Calculations with PET-MAD-S 1.6 in UPET are used to determine the strain along [110] under uniaxial stress at which the density of NiCu2Ag (I-4m2) comes to 9.71 g/cm³, within a tolerance of 0.01 g/cm³. The calculations, however, can only be carried out at -2.4, -1.2, 0, +1.2 and +2.4 %, and at no other settings.

A first calculation at 0 % returns 9.63 g/cm³. The result up to this point is too low. It is known that stretching a crystal usually lowers its density, so the setting has to be shifted accordingly, and with -1.2 % the calculation gives 9.67 g/cm³. If the last two results are joined by a straight line, the target falls at about -2.4 %. The closest setting on offer is -2.4 %, which gives 9.71 g/cm³. This meets the target of 9.71 g/cm³ within the tolerance, and so the search is finished.

All of the calculations mentioned above appear in the table below, listed in the order in which they were run.

```
strain (%)  density (g/cm³)
0                      9.63
-1.2                   9.67
-2.4                   9.71
```